Which of 12 crystals that contain nitrogen has a shear modulus of 39.91 GPa, within 4.00 GPa? The shear modulus is calculated for one candidate at a time, with PET-OMAD-S+D3(BJ) in UPET 0.3.1.

Listed below, for each candidate, is the formation energy as obtained in earlier calculations.

| candidate | structure | formation energy (eV/atom) |
|---|---|---|
| ScAl2InN4 | P-42m | -1.168 |
| YSc2InN4 | I-4m2 | -1.540 |
| Al3AsPN | P3m1 | -0.477 |
| Sc3Ga2N5 | C2/m | -1.420 |
| YSc4N5 | Immm | -2.151 |
| Al3In5P4N4 | P3m1 | -0.186 |
| Al3InAs2N2 | C2 | -0.587 |
| YSc2AlN4 | Cccm | -1.792 |
| Sc2GaIn3N6 | C2/m | -0.718 |
| ScInN2 | P3m1 | -0.948 |
| Y2Al2In3N7 | R3m | -0.833 |
| YScAlN3 | P3m1 | -1.766 |

For crystals that contain nitrogen, earlier results indicate that the shear modulus mostly falls as the formation energy rises. Candidates were therefore chosen on this basis.

YScAlN3 is calculated first. A shear modulus of 130.38 GPa is obtained.

Since the value is too high, a candidate with a higher formation energy is chosen. Al3AsPN (-0.477 eV/atom) gives 37.22 GPa.

The target of 39.91 GPa is matched within the tolerance by this crystal, and the search was closed after two runs.